### Tuning the minimum direct gap of Si (P6_3/mmc) by thickness of a hydrogen-capped film with (10-11) faces

The question is: what thickness of a hydrogen-capped film with (10-11) faces brings the minimum direct gap of Si (P6_3/mmc) to 1.61 eV, to within 0.06 eV? The calculations use HSE12s in the unnamed code. All structures had first been relaxed with HSE06. The properties were then calculated with another method. The available settings are 4.4, 7.3, 10.3 and 13.2 Å. Values between them cannot be run.

The first run, at 10.3 Å, gives 1.81 eV. The result is too high, and one point does not give a direction. A second run at 7.3 Å gives 2.08 eV. That step was in the wrong direction. A run at 13.2 Å, on the other side, gives 1.63 eV. The value is close enough to the target of 1.61 eV, so no further run is needed.